The search determines the pressure at which the density of VC (rock salt) reaches 6.051 g/cm³ to within 0.010 g/cm³, using PBEsol calculations in GPAW. The computed data cover only the settings 0, 3, 6 and 12 GPa.

A first calculation at 0 GPa yields 5.939 g/cm³. The value so far is too low. Since pressure raises the density, the next run uses 6 GPa, which gives 6.046 g/cm³. The result matches the target of 6.051 g/cm³ within the tolerance, so the search ends after two runs.